The density of Ga2O3 (C2/m) as a function of biaxial strain in the (001) plane

For Ga2O3 (C2/m), we seek the biaxial strain in the (001) plane giving a density of 6.00 g/cm³, with a tolerance of 0.02 g/cm³, from r2SCAN calculations carried out in the unnamed code. Calculations are available only at -2, -1, 0, +1 and +2 %.

We begin at 0 %, which gives 5.93 g/cm³. The value so far is too low. Since stretching a crystal usually lowers its density, the next run used -2 %, which gave 6.09 g/cm³. Drawing a straight line through the last two results gives about -0.9 % for the target. At -1 %, the nearest setting available, the result is 6.01 g/cm³. With this, the search for 6.00 g/cm³ is complete after three runs.